The task is to identify, among 11 crystals that contain silicon, one with a minimum direct gap of 1.27 eV within 0.20 eV. Calculations with r2SCAN in VASP 6.6.1 are carried out for one candidate at a time. Prior to these calculations, the crystal structures had been relaxed with PBEsol. The known values of mean atomic mass for the candidates are collected in the table below.

```
candidate         mean atomic mass (u)
SiO2 (P1)                         20.0
Zr2SiGeO8 (P3)                    34.3
Hf2SiGeO8 (Cmmm)                  48.8
SiGe7 (C2/m)                      67.1
Si5Sn (P3m1)                      43.2
HfSiC2 (P6_3mc)                   57.6
HfSiSn2O8 (I-4)                   47.7
Zr3SiO8 (C2/m)                    35.8
ZrSi5Ge6 (P3m1)                   55.6
Si5PbN8 (Pm)                      32.8
WSi2O6 (C222)                     37.3
```

For crystals that contain silicon, a higher mean atomic mass has mostly been accompanied by a smaller minimum direct gap in earlier results. This relation is used to direct the search. The search started from Zr2SiGeO8, for which the calculated minimum direct gap is 5.22 eV. The result lies above the target. Accordingly, SiGe7 was selected, whose mean atomic mass of 67.1 u is higher. Its calculation yielded 0.53 eV. From a linear estimate through the last two points, a mean atomic mass of about 61.9 u is expected to meet the target. HfSiC2, with 57.6 u, lies closest, and it gave 1.38 eV. This identifies the crystal sought, and no further candidates need to be examined.